Screening crystals of space group R3m for a chosen maximum zone-centre phonon frequency without LO shift

With LDA in CP2K 2026.2, the maximum zone-centre phonon frequency without LO shift of 12 crystals of space group R3m is calculated in turn to find one within 8.0 cm⁻¹ of 181.2 cm⁻¹.

The table lists the mean nearest-neighbour distance of each candidate from earlier calculations.

```
candidate   mean nearest-neighbour distance (Å)
AlGaSbAs                                  2.493
SbAsTeSe2                                 2.771
InTlSe3                                   2.735
Sc2TeSe2                                  2.697
YGaGe2Te5                                 2.842
SnPbTeS                                   2.949
Ge2BiSbTe5                                2.936
SiPbSb2                                   2.644
KTiPCl                                    2.632
MoTeSe                                    2.584
Al4AsP3                                   2.359
GaAlSb2                                   2.629
```

For crystals of space group R3m, earlier results link a larger mean nearest-neighbour distance to lower values of maximum zone-centre phonon frequency without LO shift in most cases, which guides the choice of candidate.

1. For MoTeSe, the first candidate, the maximum zone-centre phonon frequency without LO shift is 321.8 cm⁻¹.
2. This is above the target. A candidate with a larger mean nearest-neighbour distance should help, and YGaGe2Te5 has one, at 2.842 Å. Its result is 200.7 cm⁻¹.
3. Through the last two results, a straight line meets the target near a mean nearest-neighbour distance of 2.884 Å. Ge2BiSbTe5, with 2.936 Å, is closest of those left and gives 185.7 cm⁻¹.

This crystal is the one looked for, found after three runs.